Which of the crystals that contain molybdenum has the wanted formation energy

The question was which of 8 crystals that contain molybdenum reaches a formation energy of -0.427 eV/atom within 0.020 eV/atom, and we answered it by calculating one candidate at a time with PBE in GPAW 26.7.0. The mean atomic mass, already known for every candidate, is listed below.

<table>
<tr><th>candidate</th><th>mean atomic mass (u)</th></tr>
<tr><td>HfW2Mo3C6 (P3m1)</td><td>76</td></tr>
<tr><td>Al9CdFeMo (P-6m2)</td><td>42</td></tr>
<tr><td>Mo2AsP (Pmn2_1)</td><td>74</td></tr>
<tr><td>VMoS5 (I4mm)</td><td>44</td></tr>
<tr><td>ReW6Mo (Pmmm)</td><td>173</td></tr>
<tr><td>AgPtMo2 (Pmm2)</td><td>124</td></tr>
<tr><td>VMo3N4 (P-3m1)</td><td>49</td></tr>
<tr><td>WMo (P2_1/m)</td><td>140</td></tr>
</table>

In earlier results for crystals that contain molybdenum, the formation energy was mostly higher where the mean atomic mass was higher. The search uses this as a guide.

We started with ReW6Mo, which gives 0.104 eV/atom.

The result exceeds the target, so the next choice was Mo2AsP, with its lower mean atomic mass of 74 u. It gives -0.416 eV/atom.

That is close enough to the target, -0.427 eV/atom, and the search ends with this crystal after two runs.